This entry tracks a search over strain along [001] under uniaxial stress for Fe7Co (C2/m). The target is a volume per atom of 11.952 Å³ within 0.020 Å³, and each run uses MACE-MPA-0 in MACE. Of all possible settings, only -1.5, 0, +1.5 and +3 % can be used in a run.

A first run is made at 0 % and gives 11.834 Å³. Because stretching a crystal usually gives it more volume, a value that is too low means stepping toward +1.5 %. Result: 11.920 Å³.

Right direction, too short a step. Moving on to +3 % gives 12.006 Å³. No setting meets the tolerance. +1.5 % and +3 % are neighbours and bracket 11.952 Å³, yet both miss. The nearer one is +1.5 %, with 11.920 Å³. Linear interpolation puts the target at roughly +2.1 %.